For Ge3N4 (P6_3/m), I want to know at which share of Ge replaced by Ag the maximum gap near the Fermi level equals 2.61 eV to within 0.10 eV. I run the unnamed code with r2SCAN at a series of settings to find out. I can only run calculations at the following settings: 0, 5.56, 8.33 and 16.67 %.

My first calculation was at 8.33 %. The result is 1.11 eV. The value is below the target, and with a single point I cannot tell which way to move. I tried 5.56 % next and got 1.33 eV. The last step went the right way but not far enough, so I moved on to 0 %, which gives 2.67 eV. This result lies within the tolerance, and I ended the search at this point. To reach exactly 2.61 eV, the interpolated setting would be about 0.25 %.